At which pressure does the volume per atom of PtRu9 (P-6m2) reach 13.439 Å³, within 0.009 Å³? This is answered here by calculations with PBEsol in the unnamed code. The runs were limited to 0, 1.5, 3 and 4.5 GPa, and any answer has to be chosen from among these settings.

We begin at 3 GPa, where the calculation gives 13.385 Å³.

The value so far is too low. Since pressure lowers the volume per atom, the next setting to try is 0 GPa, which gives 13.502 Å³.

The last two results, joined by a straight line, reach the target at about 1.6 GPa. Taking the nearest available setting, 1.5 GPa, gives 13.443 Å³.

This is close enough to 13.439 Å³ to stop, after three runs in total.